Screening crystals that contain germanium for a chosen density

Calculations with LDA in CP2K, one candidate at a time, are to find which of 12 crystals that contain germanium has a density of 2.629 g/cm³ within 0.100 g/cm³.

Already known for each candidate is the mean atomic mass, listed as follows.

| candidate | mean atomic mass (u) |
|---|---|
| Ge11Sn5 (Pm) | 87.03 |
| Ge2SeS (P4/mmm) | 64.07 |
| Ge3Sb2Te3Se3 (C2/m) | 98.28 |
| GaInGe2Te6 (P312) | 109.54 |
| GeSnO3 (Amm2) | 47.87 |
| Ge5C (I-4m2) | 62.53 |
| Si4Ge (C2/m) | 36.99 |
| Ge2BiSbTe4Se (Cm) | 118.37 |
| SiGe (Pmma) | 50.36 |
| SiGe3 (P-4m2) | 61.49 |
| AlSiGeO6 (P2) | 24.85 |
| ZnSiGe2Te2 (R3m) | 82.32 |

For crystals that contain germanium, earlier results show that a higher mean atomic mass mostly goes with a higher density, and this guides the choice.

The first candidate is Ge2BiSbTe4Se, with a density of 6.644 g/cm³. Too high. Moving to a lower mean atomic mass, the next candidate is AlSiGeO6 (24.85 u), which gives 2.690 g/cm³. This is the crystal in question, and no further candidates need be examined.